Screening crystals that contain tantalum by formation energy

This search asks which of 11 crystals that contain tantalum has a formation energy of −1.04 eV/atom, within 0.09 eV/atom. We calculate the formation energy with MACE-MPA-0+D3(BJ) in MACE, one candidate at a time.

The following table lists the mean nearest-neighbour distance for each candidate, taken from earlier calculations.

```
candidate    structure  mean nearest-neighbour distance (Å)
TaAlPb2O6       P4/mmm                                 2.10
Sr2TaBiO6         C2/m                                 2.14
Ta2O5           I4/mmm                                 1.91
NaTaO3             R3c                                 2.05
Li4TaNb3O12         R3                                 1.93
LaScTa2O8           C2                                 1.98
TaNb2P3             Cm                                 2.49
LuScTa2O8           P2                                 1.97
TaNb3Sb4          Pmm2                                 2.78
TaNbB2O8         I-4m2                                 1.57
Sc2TaNbO8           P2                                 1.96
```

Earlier results for crystals that contain tantalum show that those with a larger mean nearest-neighbour distance mostly have a higher formation energy. This guides the choice among the candidates.

First, we calculate Sr2TaBiO6 and obtain −2.78 eV/atom.

Since the value is too low, we move to a larger mean nearest-neighbour distance and calculate TaNb3Sb4 (2.78 Å), which yields −0.13 eV/atom.

A linear estimate from the last two results places the target near a mean nearest-neighbour distance of 2.56 Å. The closest remaining candidate is TaNb2P3, at 2.49 Å, which yields −1.04 eV/atom.

The result falls within the tolerance of the target, so this crystal is the one sought, found after three runs.